### Finding a crystal with a given minimum direct gap among crystals that contain germanium

The target is a minimum direct gap of 1.052 eV with a tolerance of 0.200 eV, among 11 crystals that contain germanium. Calculations use r2SCAN in the unnamed code, one candidate at a time.

Each candidate's volume per atom is already available from earlier calculations, as shown here.

| candidate | volume per atom (Å³) |
|---|---|
| IrGeP (Pmn2_1) | 15.9 |
| SrGeS3 (R32) | 23.9 |
| GeSnSeS (R3m) | 24.8 |
| Mg8SiGe2Sn (I4/mmm) | 22.5 |
| SiGe3O8 (C2) | 14.5 |
| K2GeF6 (P-3m1) | 14.0 |
| Hf2SiGeO8 (I-4m2) | 11.2 |
| Si7Ge (P-43m) | 20.4 |
| Si4Ge (C2/m) | 20.6 |
| Mg3ZnGe2O8 (R-3m) | 10.1 |
| ZrGeO4 (P2_1/c) | 11.0 |

In earlier results on crystals that contain germanium, the minimum direct gap was mostly smaller for those with a larger volume per atom. This trend guides the choice. For Hf2SiGeO8, the first candidate, the calculated minimum direct gap is 5.688 eV. The result lies above the target. A crystal with a larger volume per atom comes next, Si4Ge (20.6 Å³), and gives 1.111 eV. That matches the target of 1.052 eV, and the search among the crystals stops here.